The aim here is to find the strain along [001] under uniaxial stress at which Ba3HfTi2O9 (P4/mmm) has a density of 6.68 g/cm³, within 0.01 g/cm³. The density was calculated with PBE in VASP 6.6.1. Only the settings -1, 0, +1 and +2 % are accessible in these calculations.

Starting at 0 %, we obtain 6.75 g/cm³.

At this point the value is too high. It is known that stretching a crystal usually lowers its density. Following this, we chose +1 %, which gives 6.71 g/cm³.

A straight line through the last two runs reaches the target at about +1.8 %. The nearest available setting is +2 %, which gives 6.68 g/cm³.

This is within the tolerance, so the search is complete.